**Searching crystals that contain zirconium for a chosen formation energy**

We look for a crystal among 9 crystals that contain zirconium with a formation energy of -0.7883 eV/atom. A deviation of up to 0.0600 eV/atom is accepted. Each candidate is calculated separately with the unnamed code at the r2SCAN level.

Earlier calculations cover the mean nearest-neighbour distance of each candidate. The values are collected in this table.

```
candidate           mean nearest-neighbour distance (Å)
Zr2RuSi (P6_3/mmc)                               2.7238
ZrTiNbN3 (Imm2)                                  2.1732
Zr3HfSe8 (I-42m)                                 2.6347
ZrCo2Si2 (I4/mmm)                                2.3562
Zr2Ni (I4/mcm)                                   2.7077
ZrTaV4 (Cm)                                      2.6273
Zr2Ti2SiGe (P4mm)                                2.6317
ZrNbPb2O6 (P4/mmm)                               2.2069
ZrTiN2 (C2/m)                                    2.1581
```

The choice is guided by earlier results for crystals that contain zirconium. They show that a larger mean nearest-neighbour distance mostly comes with a higher formation energy.

Candidate 1 is Zr2Ti2SiGe. It gives -0.4760 eV/atom. The result is above the target. The next candidate should have a smaller mean nearest-neighbour distance. We take ZrTaV4, whose mean nearest-neighbour distance is 2.6273 Å, and get -0.0041 eV/atom. The result for ZrTaV4 moved away from the target, against the rule of thumb. So the mean nearest-neighbour distance is not all that matters. Since the value is too high, we look for a smaller mean nearest-neighbour distance. ZrCo2Si2 has 2.3562 Å. It gives -0.7606 eV/atom. This crystal matches the target within the tolerance. The search is done.